At what thickness of a film with (100) faces does the work function of VO2 (P4_2/mnm) come to 5.75 eV, within 0.01 eV? To answer this, we ran calculations with r2SCAN in VASP at a sequence of settings. The set of settings we were able to run comprises 4.5, 6.8, 9.1 and 11.3 Å and nothing else.

The first run, at 11.3 Å, gave 5.98 eV. Since the first result was too high and had come from a setting at the edge of the range, every remaining candidate lay on a single side of it. The search moved to 6.8 Å, and this run gave 5.95 eV.

Because the last step was too short, we took the next one further in the same direction, to 4.5 Å, and obtained 5.75 eV. That is close enough to the target of 5.75 eV, and no further runs were needed.